At what share of Ga replaced by In does GaCuO2 (R-3m) attain an entropy at 298 K of 21.4 J/(K·mol of atoms), to within 0.3 J/(K·mol of atoms)? Calculations with PBEsol in VASP are used to answer this. Within this study, a crystal can be evaluated at 0, 33.3, 66.7 and 100 % only.

The first run, at 33.3 %, gives 22.2 J/(K·mol of atoms).

As the result exceeds the target and its dependence on the setting is not yet known, a second point is taken at 66.7 %, which gives 23.3 J/(K·mol of atoms).

A linear estimate from the two latest runs gives approximately 9 %. The nearest available setting is 0 %, where the result is 20.9 J/(K·mol of atoms).

The adjacent settings 0 % and 33.3 % enclose the target of 21.4 J/(K·mol of atoms) between their results, and no further setting lies between them. Neither result is within the tolerance. The closest result is that of 0 %, 20.9 J/(K·mol of atoms), and a straight line between the two reaches the target near 13 %.